Among 8 crystals that contain silicon, one with an electronic permittivity of 7.040, within 0.100, is sought. Candidates are calculated one at a time with LDA in Quantum ESPRESSO. All calculations use structures relaxed earlier with PBEsol. For each candidate, the band gap from earlier calculations is as follows.

| candidate | structure | band gap (eV) |
|---|---|---|
| Si3N4 | Fd-3m | 3.3 |
| SiGeO4 | Cmmm | 3.0 |
| SiC | zinc blende | 1.3 |
| Si2N2O | Cmc2_1 | 4.9 |
| Si3N4 | P6_3/m | 4.1 |
| Cs2SiF6 | Fm-3m | 7.0 |
| Si5GeN8 | F-43m | 3.4 |
| SiO2 | P3_221 | 5.6 |

Earlier results for crystals that contain silicon show that a larger band gap mostly goes with a lower electronic permittivity. This guides the choice among the candidates.

Si5GeN8 comes first and gives 5.463. This is too low, so a crystal with a smaller band gap comes next: SiC, with 1.3 eV. It gives 6.971. The result is within the tolerance, and this crystal is the one sought.